The question is which pressure gives Bi2Te2Se (R-3m) a density of 7.63 g/cm³, to within 0.03 g/cm³. I answered it with r2SCAN+rVV10 calculations in the unnamed plane-wave code. Runs are only available at -1, 0, 0.3, 0.7, 1.5, 3, 5, 7.5 and 10 GPa.

The first run, at 5 GPa, gives 8.45 g/cm³. Since pressure raises the density and the value so far is too high, 0.3 GPa is the next setting to try. It gives 7.65 g/cm³. That is close enough, so the search stops after two runs.